We look for the biaxial strain in the (001) plane that gives ScGa3O6 (Cm) a band gap of 2.18 eV, within 0.03 eV, using PBEsol calculations in VASP. The available runs cover 0, +1, +2 and +3 % and nothing in between.

The search opens at 0 %, where the result is 2.70 eV. The search began at one boundary of the settings, where the value proved too high. Moving to the only side left, it tries +2 % and finds 2.37 eV. The last two results, joined by a straight line, suggest about +3.2 %. At +3 %, the nearest setting on offer, the value is 2.19 eV. This lies close enough to the target to end the search.